Among 8 crystals that contain yttrium, we seek one with a minimum direct gap of 3.137 eV (within 0.100 eV). Candidates are calculated singly, with PBEsol in VASP 6.6.1, until one meets this. The table below lists the formation energy of each candidate, taken from earlier calculations.

| candidate | structure | formation energy (eV/atom) |
|---|---|---|
| YTaO4 | C2/c | −3.3683 |
| YNbSi2O8 | I-4 | −2.9853 |
| Cs2YAgCl6 | P4/mmm | −1.8551 |
| KYHf2S6 | Amm2 | −1.5422 |
| YSc2GaN4 | Pmmm | −1.4806 |
| YP | zinc blende | −1.0374 |
| YGa3InN5 | Imm2 | −0.3749 |
| YScAlN3 | Cmmm | −1.5407 |

Within crystals that contain yttrium, earlier calculations suggest that a higher formation energy usually comes with a smaller minimum direct gap. That tendency guides which candidate is tried next.

1. The search begins with YGa3InN5, for which the calculation gives 0.800 eV.
2. Since the value falls short of the target, the next candidate should have a lower formation energy. This is YNbSi2O8, at −2.9853 eV/atom, which yields 2.792 eV.
3. From the last two results, a straight line suggests a formation energy of about −3.4374 eV/atom. The remaining candidate closest to this is YTaO4 (−3.3683 eV/atom), giving 4.080 eV.

The search ends here without a match. Judging by the results so far and the rule that guided the search, the crystal sought should have a formation energy between −3.3683 eV/atom and −2.9853 eV/atom, yet none of the candidates still untried falls in that range. The closest result was that of YNbSi2O8, at 2.792 eV.